**Exercise: the share of P replaced by Sb that gives AlIn3P4 (Pmm2) a chosen volume per atom**

Problem: for AlIn3P4 (Pmm2), which share of P replaced by Sb brings the volume per atom to 28.507 Å³ within 0.400 Å³? Each trial is a MACE-MPA-0 calculation in MACE 0.3.16. The search is restricted to 0, 25, 50, 75 and 100 %, since no other settings can be run.

We begin at 25 % and obtain 27.137 Å³. One run below the target fixes no direction, so a second is made at 75 %, giving 31.391 Å³.

By a straight line through the last two runs, the target lies at about 41 %. Running 50 %, the closest available, yields 29.347 Å³. No setting meets the tolerance. The target 28.507 Å³ lies between the results for the neighbours 25 % and 50 %, but neither is close enough. The nearer is 50 %, with 29.347 Å³, and a straight line between the two reaches 28.507 Å³ at about 40 %.